Which of 12 crystals that contain titanium has a formation energy of −1.416 eV/atom, within 0.100 eV/atom? We calculated the formation energy one candidate at a time with PBEsol in VASP 6.6.1. From earlier calculations, the candidates have the following values of mean nearest-neighbour distance.

\begin{tabular}{lrr}
\hline
candidate & structure & mean nearest-neighbour distance (Å) \\
\hline
TiMnCo2O6 & R3 & 1.89 \\
HfTi2Pb3S9 & Cmmm & 2.47 \\
LaTiO3 & Pnma & 2.09 \\
BaTiS3 & P3m1 & 2.56 \\
Ti3Bi & P6\_3/mmc & 2.85 \\
SmTi2AlN & P4/mmm & 2.31 \\
ScTiInSiO7 & P1 & 1.78 \\
Hf3TiO8 & Amm2 & 2.00 \\
ZrTi3NbN5 & I4mm & 2.11 \\
TiNb5CN5 & P4mm & 2.16 \\
TiSiS4 & I4\_1/amd & 2.18 \\
TiMnNiO4 & Imma & 1.91 \\
\hline
\end{tabular}

Among crystals that contain titanium, a larger mean nearest-neighbour distance has mostly gone with a higher formation energy in earlier results, and this guides which candidate to try.

A first calculation for Hf3TiO8 yields a formation energy of −3.469 eV/atom.

The value is below the target, and the next candidate therefore has a larger mean nearest-neighbour distance. For BaTiS3, with 2.56 Å, the result is −1.392 eV/atom.

With this the target of −1.416 eV/atom is met within the tolerance, and this crystal is the answer.